To find which of 11 films with (0001) faces has a surface energy of 0.811 J/m² within 0.080 J/m², candidates are calculated one at a time with MEAM in LAMMPS 22 Jul 2025.

Earlier calculations give the mean nearest-neighbour distance of each candidate, as listed below.

| candidate | crystal structure | film | mean nearest-neighbour distance (Å) |
|---|---|---|---|
| Ti(0001) | P6/mmm | 7.5 Å | 2.7559 |
| Fe4CoNi2(0001) | R-3m | 17.2 Å | 2.4236 |
| TiPd3(0001) | P6_3/mmc | 6.8 Å | 2.7412 |
| Co(0001) | P6_3/mmc | 13.9 Å | 2.4725 |
| Ag(0001) | hcp | 7.2 Å | 2.8440 |
| Al3Ni2(0001) | P-3m1 | 19.7 Å | 2.4456 |
| Li(0001) | hcp | 7.6 Å | 3.0200 |
| Ni(0001) | hcp | 6.1 Å | 2.4865 |
| Fe4Co(0001) | R-3m | 4.1 Å | 2.3627 |
| Ir(0001) | hcp | 15.6 Å | 2.7108 |
| Cu(0001) | hcp | 4.1 Å | 2.4706 |

For films with (0001) faces, earlier results suggest that the surface energy is mostly lower where the mean nearest-neighbour distance is larger. The choice of candidates follows this trend.

1. The search starts with Ir(0001), whose surface energy comes out as 2.751 J/m².
2. That is too high, so a crystal with a larger mean nearest-neighbour distance comes next: Li(0001), whose mean nearest-neighbour distance is 3.0200 Å. It gives 0.370 J/m².
3. The value falls short of the target. Next is Ag(0001), which has a smaller mean nearest-neighbour distance (2.8440 Å), and it gives 0.825 J/m².

With this result the target is met, and the search among the crystals is complete.